Among 9 crystals with the cubic perovskite structure, a crystal with a band gap of 3.656 eV (tolerance 0.100 eV) is sought. Each candidate is calculated separately with LAK in VASP 6.6.1. Structures used in these calculations had been relaxed with r2SCAN. Each candidate is listed with its mean atomic mass, which does not need to be calculated.

| candidate | mean atomic mass (u) |
|---|---|
| NaNiF3 | 27.7 |
| HfPbO3 | 86.7 |
| AlBiO3 | 56.8 |
| CsNiF3 | 49.7 |
| KNiF3 | 31.0 |
| BaSnO3 | 60.8 |
| RuBiO3 | 71.6 |
| RbNiF3 | 40.2 |
| KCdI3 | 106.4 |

Among crystals with the cubic perovskite structure, a higher mean atomic mass has mostly gone with a smaller band gap in earlier results. The next candidate is chosen on this basis. For CsNiF3, the first crystal calculated, the band gap comes out as 3.413 eV. Below target. Selecting a lower mean atomic mass: RbNiF3, mean atomic mass 40.2 u, result 3.548 eV. Joining the last two results by a straight line gives a mean atomic mass of about 32.6 u for the target. The closest candidate left is KNiF3, at 31.0 u, which yields 3.610 eV. This is the crystal that was looked for. No further candidates are examined.